**A crystal with a chosen shear modulus among crystals that contain titanium**

Which of 13 crystals that contain titanium has a shear modulus of 164 GPa, within 5 GPa? Each candidate is calculated in turn. The calculations use PET-OMAD-S in UPET. Each candidate already has a calculated formation energy. The values are as follows.

\begin{tabular}{lrr}
\hline
candidate & structure & formation energy (eV/atom) \\
\hline
TiPd2PtSi3Ge & Pm & -0.5490 \\
Ti6TaNbSi8 & Cmmm & -0.5537 \\
TiMoSi & Fmmm & -0.6115 \\
TiTaAl2Ru4 & R-3m & -0.7548 \\
ScTiCN & R3m & -1.3878 \\
Ti2VC2N & P-3m1 & -1.1891 \\
Ti2Nb2PdSi3 & Pmmm & -0.5708 \\
TiNbRu2 & Heusler & -0.4574 \\
Ti2AlW & P4\_2/mmc & -0.1706 \\
Ti3Mo4 & C2/m & -0.1441 \\
CaTiPN & R3m & -1.2348 \\
Ti2Mo2CN & I-4m2 & -0.6994 \\
HfTi2VSi8 & Pm & -0.5894 \\
\hline
\end{tabular}

Among crystals that contain titanium, a higher formation energy mostly goes with a lower shear modulus. Earlier results show this. The choice of candidate follows from it.

Ti2Nb2PdSi3 is calculated first. Its shear modulus is 61 GPa.

The value falls short. A lower formation energy should help. CaTiPN has -1.2348 eV/atom and gives 61 GPa.

The result is too low. Next comes ScTiCN, with a lower formation energy of -1.3878 eV/atom. Its value is 165 GPa.

This is the crystal sought. The search is complete.